Looking through crystals that contain copper for the right formation energy

The search ran over 11 crystals that contain copper, looking for a formation energy of -1.24 eV/atom within 0.05 eV/atom. Candidates were calculated one after another with MACE-MPA-0 in MACE.

The table below gave the mean nearest-neighbour distance for every candidate, taken from earlier calculations.

```
candidate,mean nearest-neighbour distance (Å)
NiCu2Pt (R3m),2.56
TiAlCoCu (Pmmm),2.52
Cu2GeSe3 (Cm),2.39
InCuSn2 (P-6m2),2.79
NaAlCuS3 (Imm2),2.32
CuSnO3 (R3c),2.06
TaGaNi3Cu3 (Pmmm),2.55
GaCuS2 (R-3m),2.21
Zn3CuSbO6 (R-3c),2.01
NbCu (CsCl type),2.70
Al2Ni2Cu (P3m1),2.41
```

For crystals that contain copper, earlier results suggested that when the mean nearest-neighbour distance was larger, the formation energy was mostly higher too. That steered the choice.

1. First up was GaCuS2. Its formation energy was -0.39 eV/atom.
2. It was too high, so we went for a crystal with a smaller mean nearest-neighbour distance. That was Zn3CuSbO6, at 2.01 Å, and it came out at -1.22 eV/atom.

That matched -1.24 eV/atom, which made this the crystal we had been after.